Crystals of three elements: selection by longitudinal speed of sound

Using SevenNet-0+D3(BJ) in SevenNet, the longitudinal speed of sound is calculated for candidates from a set of 9 crystals of three elements, one after another, until one reaches 6.1 km/s within 0.1 km/s.

From earlier calculations, the volume per atom is known for every candidate. The values are shown below.

| candidate | volume per atom (Å³) |
|---|---|
| Bi3AsO7 (P-1) | 14.13 |
| TaGaO4 (P2/c) | 10.76 |
| Sc3AlO6 (R3) | 10.86 |
| Al2AsP (R3m) | 21.48 |
| HgCdTe2 (Cm) | 35.03 |
| SrTeO3 (P2_1/m) | 16.35 |
| TiPdGe (half-Heusler) | 17.00 |
| CdAl2O4 (spinel) | 10.65 |
| ScTaO4 (P2_1) | 10.93 |

Earlier results for crystals of three elements indicate that the volume per atom and the longitudinal speed of sound mostly move in opposite directions. Candidates with a larger volume per atom are therefore expected to have a lower longitudinal speed of sound.

The first candidate is TiPdGe, whose longitudinal speed of sound comes out as 4.6 km/s. Because the last result is too low, the search moves to a crystal with a smaller volume per atom, namely TaGaO4 (10.76 Å³). The result is 6.1 km/s. This is close enough to the target of 6.1 km/s, and the search among the crystals ends here.